**Screening of films that contain lead for a prescribed ionisation energy**

The question is which of 12 films that contain lead has an ionisation energy equal to 4.47 eV to within 0.04 eV. Candidates are calculated one after another with PBE, using CP2K. Structures used in these calculations had been relaxed with PBEsol. Table: band gap of each candidate, taken from earlier calculations.

```json
[
  {"candidate": "Pb5Se3S2(100)", "crystal structure": "I4/mmm", "film": "8.5 Å", "band gap (eV)": 1.1},
  {"candidate": "Pb6SeS5(100)", "crystal structure": "C2/m", "film": "12.6 Å", "band gap (eV)": 1.0},
  {"candidate": "SnPbSeS(11-20)", "crystal structure": "P3m1", "film": "4.1 Å", "band gap (eV)": 1.4},
  {"candidate": "CdPbSeS(11-20)", "crystal structure": "R3m", "film": "10.4 Å", "band gap (eV)": 1.5},
  {"candidate": "Pb2TeSe(110)", "crystal structure": "Pmc2_1", "film": "9.5 Å", "band gap (eV)": 0.4},
  {"candidate": "Pb2Bi2Te5(010)", "crystal structure": "Cm", "film": "6.3 Å", "band gap (eV)": 1.0},
  {"candidate": "Pb6TeSe2S3(100)", "crystal structure": "C2/m", "film": "19.2 Å", "band gap (eV)": 0.2},
  {"candidate": "Pb4TeSe2S(110)", "crystal structure": "P4mm", "film": "15.4 Å", "band gap (eV)": 0.4},
  {"candidate": "PbO2(100)", "crystal structure": "Pbcn", "film": "5.1 Å", "band gap (eV)": 0.5},
  {"candidate": "Pb5TeSe2S2(11-20)", "crystal structure": "R-3m", "film": "8.6 Å", "band gap (eV)": 1.1},
  {"candidate": "Pb5SeS4(11-20)", "crystal structure": "R-3m", "film": "8.4 Å", "band gap (eV)": 1.2},
  {"candidate": "Sn4PbSe5(100)", "crystal structure": "I4/mmm", "film": "8.5 Å", "band gap (eV)": 0.7}
]
```

For films that contain lead, earlier results indicate that band gap and ionisation energy mostly rise together: a larger band gap goes with a higher ionisation energy. This relation is used to select candidates.

1. The first candidate is PbO2(100). Its ionisation energy is 7.56 eV.
2. Above target. Selecting a smaller band gap: Pb6TeSe2S3(100), band gap 0.2 eV, result 4.25 eV.
3. Below target. Selecting a larger band gap: Pb2TeSe(110), band gap 0.4 eV, result 4.45 eV.

This crystal is the one sought, and the search ends.